Among 10 crystals of space group I4/mmm that contain sulfur, a crystal with a volume per atom of 15.9 Å³ ± 0.5 Å³ is sought. Candidates are calculated one after another using GPAW at the r2SCAN level. For guidance, the mean atomic mass of every candidate, known in advance, is tabulated below.

```
candidate   mean atomic mass (u)
SnPb2SeS2                    113
InS                           73
MgCu2S2                       43
Ga2Cu2SeS3                    55
Sn4PbTe4S                    122
Ga2Cu2Se3S                    67
NaAgS                         54
MgPb2SeS2                     97
Ga3SbS4                       57
BaAg2S2                       83
```

Earlier results for crystals of space group I4/mmm that contain sulfur show that those with a higher mean atomic mass mostly have a larger volume per atom. This is used to guide the choice of candidates.

Starting with Ga2Cu2Se3S, a value of 17.7 Å³ was obtained. Since the value was above the target, Ga3SbS4 was tried next, with a lower mean atomic mass of 57 u. The result was 19.7 Å³. This step, with Ga3SbS4, went the wrong way despite the rule of thumb, and the mean atomic mass alone clearly does not settle the matter. The search is continued. To bring the value down, the search moved to a lower mean atomic mass: NaAgS, with 54 u, gave 27.7 Å³. The result for NaAgS moved away from the target, contrary to the rule of thumb, so the mean atomic mass is evidently not the only factor. The search continues. As the last result is too high, MgCu2S2, with a lower mean atomic mass (43 u), was calculated next and gave 15.6 Å³. With this result inside the tolerance, the search among the crystals was concluded after four runs.